# Finding the strain along [11-20] under uniaxial stress that gives SiTe2 (CdI2 type) the required Fermi velocity

The question is at which strain along [11-20] under uniaxial stress the Fermi velocity of SiTe2 (CdI2 type) reaches 5.17 ×10⁵ m/s, within 0.02 ×10⁵ m/s. We answer it with LDA calculations in PySCF 2.15.1. Structural relaxation was done separately, with r2SCAN+D3(BJ), ahead of the calculations reported here. Only the settings -3, -1.5, 0, +1.5 and +3 % can be used here, so any value in between has to be judged from these runs.

A first calculation at +3 % returns 5.04 ×10⁵ m/s. Starting from an extreme setting, the first result was too low. Settings on that side are exhausted by definition, so we move inward to 0 %. The result there is 5.17 ×10⁵ m/s. This is acceptably close to the target of 5.17 ×10⁵ m/s, so the search is complete.